The target is a net spin moment per atom of 0.87 μB, with a tolerance of 0.03 μB. The candidates are 14 films that contain boron. The net spin moment per atom comes from PBEsol calculations in Quantum ESPRESSO, one crystal at a time.

The table lists the density of states near the Fermi level of each candidate, taken from earlier calculations.

| candidate | crystal structure | film | DOS within 0.2 eV of the Fermi level (states/eV per atom) |
|---|---|---|---|
| Co2B(101) | I4/mcm | 4.8 Å | 1.275 |
| FeCo2NiB2(110) | Fmm2 | 3.6 Å | 0.973 |
| CrB2(11-20) | P6/mmm | 7.4 Å | 0.599 |
| Mn2Fe3Ni5B10(010) | – | 7 Å, Mn at the surface | 0.545 |
| Fe2MoB4(001) | Immm | 18.8 Å | 0.513 |
| Fe4B3(001) | C2/c | 11.1 Å | 0.652 |
| Cr2AlB2(100) | Cmmm | 8.7 Å | 0.506 |
| Co3B(001) | Pnma | 10.9 Å | 1.047 |
| FeCoMoB4(001) | – | 12 Å, Fe at the surface | 0.351 |
| FeNiB2(010) | Amm2 | 8.6 Å | 0.574 |
| MnB(001) | Pnma | 6.1 Å | 0.756 |
| Ga2Fe5B3(001) | – | 7 Å, Ga at the surface | 0.708 |
| Mn2Al3B10(11-20) | – | 8 Å, Mn at the surface | 0.321 |
| FeCoB(110) | Fmmm | 3.5 Å | 0.808 |

Among films that contain boron, those with a higher density of states near the Fermi level mostly have a larger net spin moment per atom. The search uses this as a guide. The first run is for Mn2Fe3Ni5B10(010). Its net spin moment per atom is 0.39 μB. The result is below the target. The next candidate should have a higher density of states near the Fermi level. Co3B(001), at 1.047 states/eV per atom, gives 0.92 μB. The last two points, joined by a straight line, reach the target near a density of states near the Fermi level of 1.000 states/eV per atom. FeCo2NiB2(110) is the nearest candidate left (0.973 states/eV per atom). It gives 0.87 μB. This crystal is the one sought. The search ends.